Screening crystals of space group Amm2 by maximum zone-centre phonon frequency without LO shift

To find a maximum zone-centre phonon frequency without LO shift of 1068.3 cm⁻¹, within 10.0 cm⁻¹, among 12 crystals of space group Amm2, we evaluate the candidates one at a time with PET-OMat-S in UPET.

Earlier calculations supply the mean nearest-neighbour distance for all candidates, and the table below lists them.

| candidate | mean nearest-neighbour distance (Å) |
|---|---|
| ZrCoSi4 | 2.47 |
| Hf3NbO8 | 2.07 |
| Mg2Cd2TeSeS2 | 2.57 |
| Ti3VSi8 | 2.49 |
| Ti2TaNi3Ge3 | 2.47 |
| La2CuPdSi4 | 2.62 |
| TaWMoP3 | 2.48 |
| In4AsP3 | 2.59 |
| GePN3 | 1.69 |
| PdPt5Ge3 | 2.52 |
| TaCuS3 | 2.37 |
| ZrTi9Ge6 | 2.61 |

Among crystals of space group Amm2, a larger mean nearest-neighbour distance mostly goes with a lower maximum zone-centre phonon frequency without LO shift, as earlier results show. The search uses this to pick candidates.

For the first candidate, Ti3VSi8, the calculation gives 455.1 cm⁻¹.

The value lies below the target, and GePN3, with a smaller mean nearest-neighbour distance of 1.69 Å, comes next. The calculation yields 1072.1 cm⁻¹.

The search therefore ends with this crystal, after two runs.